The question here is which biaxial strain in the (0001) plane brings the strain normal to the plane of GaCuSe2 (P6_3/mmc) to −0.546 % within 0.100 %. It is answered with PBEsol calculations in GPAW. The choice is limited to -3, -1.5, +1.5 and +3 %, because runs were possible only at these settings.

A first run at −3 % results in 1.054 %.

Up to this point the value was too high. It is known that a crystal that is stretched in a plane usually gets thinner across it, so the search moved to +1.5 % and obtained −0.517 %. This meets the target within the tolerance, which ended the search.